The task is to find the biaxial strain in the (001) plane at which Zr2VN3 (I4/mmm) has a mean nearest-neighbour distance of 2.157 Å, within 0.001 Å. Calculations with PBEsol, run in VASP 6.6.1, provide the answer. The available runs cover -1, 0, +1 and +2 % and nothing in between.

At 0 %, the first calculation yields 2.148 Å. That is too low, and a single run does not show which way to go, so a second run follows at +2 %. It gives 2.131 Å. A linear estimate from the last two results points to about -1.1 %. We run the nearest available setting, -1 %, and get 2.157 Å. This lies close enough to the target to end the search.

Listed below, in order of execution, are the runs that the text has just walked through.

| strain (%) | mean nearest-neighbour distance (Å) |
|---|---|
| 0 | 2.148 |
| 2 | 2.131 |
| -1 | 2.157 |